# Finding the share of Se replaced by S that gives CdPb3Te2Se2 (R-3m) a set volume per atom

We want the share of Se replaced by S at which the volume per atom of CdPb3Te2Se2 (R-3m) reaches 29.125 Å³, within 0.070 Å³. r2SCAN calculations in VASP answer this. We restrict the search to the settings we can compute, which are 0, 33.3, 50, 83.3 and 100 %.

The first run, at 0 %, gives 30.407 Å³. The first run used a setting at one end of the range and gave a value that is too high. Only settings on one side remain. The next run therefore uses 33.3 %, which gives 29.913 Å³. The last two runs give a linear estimate of about 86 %. We choose 83.3 %, the closest setting, and find 29.166 Å³. The result is within the tolerance, so no further run is needed.